# Screening crystals of three elements for a target minimum direct gap

The question is which of 12 crystals of three elements has a minimum direct gap of 0.424 eV, within 0.100 eV. The minimum direct gap is calculated for one candidate at a time, with r2SCAN in VASP. The geometries come from an earlier relaxation with rVV10, a separate method.

Before the search, the mean atomic mass is known for all candidates. Here are the values.

\begin{tabular}{lr}
\hline
candidate & mean atomic mass (u) \\
\hline
PtSO (P3m1) & 81 \\
GeBi2Te4 (R3m) & 143 \\
ZnWO4 (C2/c) & 52 \\
Sc2Ge2Te5 (P-3m1) & 97 \\
WMo3Te8 (P-6m2) & 124 \\
ZnWO4 (P2/c) & 52 \\
Sc2Ge2O5 (P-3m1) & 35 \\
Mo4Te7Se (P3m1) & 113 \\
CdZnS2 (P-6m2) & 60 \\
MgCdS2 (P-6m2) & 50 \\
Y2Ge2Te5 (P-3m1) & 107 \\
CdSnO2 (P4mm) & 66 \\
\hline
\end{tabular}

We use a rule from earlier results for crystals of three elements. In these crystals, the minimum direct gap mostly falls as the mean atomic mass rises. So a higher mean atomic mass points to a smaller minimum direct gap.

The search begins with ZnWO4 (C2/c), which gives 3.703 eV.

The value is too high. We therefore choose a crystal with a higher mean atomic mass. That crystal is GeBi2Te4, with 143 u. It gives 0.421 eV.

This is within the tolerance of the target. This crystal is the one we were looking for.